The biaxial strain in the (100) plane at which the volume per atom of ZnCu2GeSe4 (I-42m) comes to 21.97 Å³, within 0.03 Å³, is sought. Calculations were performed with r2SCAN in GPAW. No settings other than -1, 0, +1 and +2 % were considered in the calculations.

A first run is made at -1 %. It gives 21.63 Å³. The next run used 0 %, which gave 21.81 Å³. This setting was chosen on the side indicated by physics, since stretching a crystal usually gives it more volume and the preceding value was too low. A straight line through the last two runs reaches the target at about +0.9 %. The nearest available setting is +1 %, which gives 21.98 Å³. The deviation from the target is within the tolerance. The search was therefore closed.